Out of 11 crystals that contain hafnium, which one has a density of 9.556 g/cm³ (within 0.200 g/cm³)? To find out, we calculated the density for the candidates one after the other, using PET-OMat-S in UPET. We already have the mean atomic mass for all candidates. It is given in the following table.

```
candidate,structure,mean atomic mass (u)
ZrHf3Si4,Pmm2,92.38
Hf2NbVO8,I-4,52.40
HfNbSi2Ge2,C2,78.80
ZrHf2TiWN5,Imm2,74.99
HfTi2C2N,P-3m1,52.04
HfTaNb2N4,P3m1,75.16
Hf2FeCuO6,R3,57.24
HfP,P6_3/mmc,104.73
Ba3ZrHf2O9,P4/mmm,66.95
ZrHf2Cr2N5,I4/mmm,62.22
CaHfH6,R-3m,28.08
```

Among crystals that contain hafnium, earlier results show that a higher density is mostly found where the mean atomic mass is higher. This guided our choice. The first candidate is ZrHf2TiWN5, and its density comes out as 11.255 g/cm³. The result is too high. Hf2NbVO8, with a mean atomic mass of 52.40 u, is a candidate with a lower mean atomic mass, and it gives 7.900 g/cm³. The linear estimate from the last two results is a mean atomic mass of about 63.55 u. We chose ZrHf2Cr2N5, the nearest of those left at 62.22 u, and got 9.469 g/cm³. Since this is within the tolerance of the target, we can stop here.